Task: tune the strain along [100] under uniaxial stress until Ta3N5 (Cmcm) has a uniaxial stress of -8.50 GPa, within 0.80 GPa. All runs are r2SCAN in VASP 6.6.1. The available settings are limited to -3, -1.5, +1.5 and +3 %, and the answer must be sought among these.

Run 1 at +1.5 % gives 4.22 GPa.

With the value too high and knowing that more stretching needs more tensile stress, we step over to -1.5 %. That run gives -4.19 GPa.

A straight line through the last two runs hits the target at about -3.0 %. The nearest available setting is -3 %, which gives -8.34 GPa.

That matches -8.50 GPa within the tolerance. Search finished.